Adjusting biaxial strain in the (001) plane to reach a target band gap in Si3Sn (P-4m2)

Target for this search: a band gap of 0.29 eV for Si3Sn (P-4m2), within 0.01 eV, set by choosing the biaxial strain in the (001) plane. The runs are done with r2SCAN in VASP. Runs are possible only at the following settings: -0.75, 0, +0.75 and +1.5 %.

At 0 %, the first result is 0.39 eV. As the value is above the target and the direction is not yet known, a run at +1.5 % follows. The result is 0.53 eV. Following a linear estimate from the last two results, the target lies near −1.07 %, so the next run is at −0.75 %. It gives 0.29 eV. Being within the tolerance, this result concludes the search.